Finding the right biaxial strain in the (110) plane for a chosen mean nearest-neighbour distance in AlGa2As3 (P-4m2)

Calculations with PET-MAD-S 1.6, run in UPET 0.3.1, are used here to find the biaxial strain in the (110) plane that brings the mean nearest-neighbour distance of AlGa2As3 (P-4m2) to 2.4983 Å within 0.0020 Å. Runs are possible at 0, +1.5, +3 and +4.5 %, and at no other settings.

The first run, at 0 %, gives 2.4558 Å. The result so far is too low, and physics points the way: stretching a crystal usually moves its atoms apart. Moving accordingly to +1.5 % gives 2.4693 Å. Going by a straight line through the last two runs, the target should be near +4.7 %. The nearest setting, +4.5 %, produces 2.4976 Å. With that, the target of 2.4983 Å is met within the tolerance after three runs.